This search looked among 14 crystals of space group P1 for one with a band gap of 1.40 eV, within 0.20 eV. Candidates were calculated one after another using r2SCAN+D3(BJ)-ATM in the unnamed plane-wave code. Relaxed structures were taken from prior r2SCAN calculations.

The mean atomic mass was available for all candidates before the search and is shown in the following table.

| candidate | mean atomic mass (u) |
|---|---|
| In4As2PN | 81.76 |
| ZrHf3O8 | 62.89 |
| Ba4Se3S5 | 78.88 |
| Si2GeSnO8 | 31.29 |
| ScGaSiGeO7 | 29.76 |
| Nb4As3P | 78.42 |
| TiSiGeSnO8 | 32.94 |
| AlGa3InBP6 | 45.64 |
| ZrSi3Ge2O12 | 28.48 |
| TaNbO5 | 50.55 |
| Ta5NbO15 | 58.94 |
| Be4Se3S5 | 36.11 |
| TaNb5O15 | 42.16 |
| Zr3HfO8 | 48.35 |

In earlier results for crystals of space group P1, those with a higher mean atomic mass mostly had a smaller band gap, and this trend guided the search.

1. The search began with TaNb5O15, whose band gap came out as 3.09 eV.
2. The value exceeded the target, so the search moved to a higher mean atomic mass, taking ZrHf3O8 (62.89 u). It gave 4.65 eV.
3. ZrHf3O8 did not follow the rule of thumb, and its result lay further from the target. The mean atomic mass was thus not all that counted, and the search went on. Since the value was too high, Ba4Se3S5 was calculated next, as its mean atomic mass of 78.88 u was higher. The result was 1.52 eV.

The value was within the tolerance, so this crystal was taken as the result of the search.